The question was at which share of Th replaced by Sc the density of ThAs (rock salt) reached 6.012 g/cm³, within 0.200 g/cm³. I answered it with calculations using SCAN in VASP 6.6.1. I was limited to runs at 0, 25, 50, 75 and 100 %, so no intermediate settings were tried.

At 0 %, the first result was 9.485 g/cm³.
The result from the first run, made at an end setting, was too high. Because no setting existed past that end, the search could only continue in one direction, and 50 % gave 7.248 g/cm³.
The last two runs, joined by a straight line, pointed to about 78 %. The closest setting I could use was 75 %, and it gave 6.074 g/cm³.
That met the target: at 75 % the value was 6.074 g/cm³, against 6.012 g/cm³, after three runs in total.